Among 9 crystals with the half-Heusler structure, which reaches a minimum optical phonon frequency of 238 cm⁻¹ to within 5 cm⁻¹? MACE calculations with MACE-MPA-0+D3(BJ), one candidate at a time, will tell. The table gives the known mean atomic mass of every candidate.

```
candidate  mean atomic mass (u)
LuNiBi                    147.5
TiNiSi                     44.9
NbFeSb                     90.2
HfNiGe                    103.3
BaIBr                     114.7
TiNiGe                     59.7
TaFeSb                    119.5
VFeSb                      76.2
YPtBi                     164.3
```

In earlier results for crystals with the half-Heusler structure, mean atomic masses and minimum optical phonon frequencies mostly move in opposite directions: a higher mean atomic mass, a lower minimum optical phonon frequency. The selection follows this trend. We start with HfNiGe and obtain 190 cm⁻¹. Below the target. Next is VFeSb, whose mean atomic mass is lower at 76.2 u, with a result of 199 cm⁻¹. Too low, so next comes a crystal with a lower mean atomic mass: TiNiSi, at 44.9 u. It gives 257 cm⁻¹. A straight line through the last two results puts the target at a mean atomic mass of about 55.2 u. Nearest among the rest is TiNiGe (59.7 u), which gives 235 cm⁻¹. This crystal matches the target value 238 cm⁻¹, so the search stops after four runs.